### Adjusting the share of Ga replaced by Sn to reach a set maximum gap near the Fermi level in Ga2O3 (C2/m)

At which share of Ga replaced by Sn does the maximum gap near the Fermi level of Ga2O3 (C2/m) come to 2.279 eV, within 0.080 eV? This was determined from PBEsol calculations performed in Quantum ESPRESSO. Runs are available at 0, 8.33, 12.5 and 25 % and at no other settings.

The first calculation, at 12.5 %, gave 1.329 eV. The value is too low, and one point alone does not indicate the direction of the trend. A second run at 0 % gave 2.236 eV. The result is within the tolerance, and no further runs were needed. In total the search took two runs.